**A search among films that contain germanium for a prescribed ionisation energy**

The target is an ionisation energy of 7.544 eV, within 0.100 eV, among 12 films that contain germanium. The ionisation energy is obtained for one candidate at a time from optB86b-vdW calculations in VASP. The crystal structures used here had previously been relaxed with PBE. Earlier calculations provide the band gap for each candidate, as given in the following table.

| candidate | crystal structure | film | band gap (eV) |
|---|---|---|---|
| HfGeO4(100) | Cmmm | 13.1 Å | 1.037 |
| SiGe(110) | zinc blende | 21.8 Å, H-capped | 0.821 |
| Sc2GeTe3Se(100) | Imm2 | 14.5 Å | 0.516 |
| SiGeO4(100) | P2_1 | 13.2 Å | 1.069 |
| Ge3Sn(11-20) | R3m | 8.5 Å, H-capped | 0.596 |
| SiGe2Sn(11-20) | R3m | 8.4 Å, H-capped | 0.906 |
| In2Ge2O7(110) | C2/m | 5.3 Å | 1.518 |
| GeO2(0001) | P3_221 | 7.7 Å | 2.510 |
| Si2GeC(11-20) | P3m1 | 3.5 Å | 0.149 |
| ZrGeO4(100) | I-4m2 | 7.7 Å | 2.639 |
| ZnGeAsP(11-20) | R3m | 8.0 Å | 0.254 |
| SiGeSn2(110) | Imm2 | 12.4 Å, H-capped | 0.551 |

Among films that contain germanium, a larger band gap has mostly gone with a higher ionisation energy in earlier results, and the search makes use of this. Starting with ZnGeAsP(11-20), the calculation gives an ionisation energy of 5.062 eV. The result lies below the target. Moving to a larger band gap, the next candidate is In2Ge2O7(110), at 1.518 eV, and it gives 7.593 eV. This identifies the crystal sought, after two runs.